## Determination of the strain along [001] under uniaxial stress that yields a prescribed density in Zr3HfCN3 (Amm2)

The strain along [001] under uniaxial stress at which the density of Zr3HfCN3 (Amm2) reaches 8.822 g/cm³, within 0.010 g/cm³, is sought here by calculations with r2SCAN in the unnamed code. The settings considered here are restricted to -3.6, -2.4, -1.2 and 0 %.

Starting at 0 %, the calculation gives 8.616 g/cm³. It is known that stretching a crystal usually lowers its density. With the current value too low, the calculation was therefore repeated at -2.4 %, which yielded 8.755 g/cm³. From a straight line through the two most recent results, the target is expected at about -3.6 %. The run is made at -3.6 %, the nearest available setting, and gives 8.824 g/cm³. The target is thus reached within the tolerance, and the search was completed after three runs.